Here we look for a crystal with a band gap of 3.0 eV, within 0.1 eV, among 15 sheets that contain iodine. One candidate at a time is calculated with PBE using VASP.

The table below collects the mean nearest-neighbour distance for all candidates, known from earlier calculations.

```
candidate      mean nearest-neighbour distance (Å)
AlCuAsI                                      2.485
VAsI                                         2.588
Y2C2IBr                                      2.221
Sb2As2I6Br5Cl                                2.621
Y4C4I3Br                                     2.240
CrIO                                         2.228
GeI2                                         3.034
Cd2BiI                                       2.934
CdHgI4                                       3.042
Ga2GePbI2                                    2.904
SnPbI2Br2                                    3.113
CrI2Cl                                       2.556
LaBiI6                                       3.127
Cr2I5Cl                                      2.604
InI3                                         2.964
```

What do earlier results for sheets that contain iodine tell us? Mostly, a larger mean nearest-neighbour distance goes together with a larger band gap, and we will let this guide the choice. We begin with Y2C2IBr. Its calculated band gap is 0.0 eV. Because the result is too low, we choose LaBiI6, whose mean nearest-neighbour distance of 3.127 Å is larger. Its result is 3.0 eV. This crystal matches the target, which ends the search after two runs.